# Finding the pressure that gives RuMo (WC type) a target lattice parameter c

Calculations with r2SCAN in the unnamed code are used to find out at which pressure the lattice parameter c of RuMo (WC type) equals 4.394 Å, to within 0.002 Å. Only the settings 0, 2.5, 5 and 7.5 GPa can be computed.

A first run is made at 0 GPa. It gives 4.425 Å. The next setting follows from the fact that pressure usually shortens the lattice parameters. Since the value so far is too high, the run is made at 2.5 GPa, and the result is 4.415 Å. A straight line through the last two runs reaches the target at about 7.8 GPa. The nearest available setting is 7.5 GPa, which gives 4.393 Å. This value matches 4.394 Å within the tolerance, which ends the search.

All of the runs from the steps above are collected here in the order they were carried out.

| pressure (GPa) | c (Å) |
|---|---|
| 0 | 4.425 |
| 2.5 | 4.415 |
| 7.5 | 4.393 |